## Finding the biaxial strain in the (110) plane that gives ZnAl2Se4 (I-42m) its wanted volume per atom

This search targets a volume per atom of 23.003 Å³, within 0.070 Å³, for ZnAl2Se4 (I-42m). The variable is the biaxial strain in the (110) plane, and PBEsol calculations in the unnamed plane-wave code supply each value. We restrict the runs to -2, -1, 0, +1 and +2 %, and no intermediate settings are computed.

Starting at 0 %, we find 23.381 Å³. The value so far is too high. Since stretching a crystal usually gives it more volume, the search moves to -2 %, which gives 22.655 Å³. A straight line through the last two runs reaches the target at about -1.0 %. The nearest available setting is -1 %, and it gives 23.012 Å³. This meets the target of 23.003 Å³ within the tolerance, so no further runs are needed.

All of these runs appear in the following table, in the order in which they were carried out.

| strain (%) | volume per atom (Å³) |
|---|---|
| 0 | 23.381 |
| -2 | 22.655 |
| -1 | 23.012 |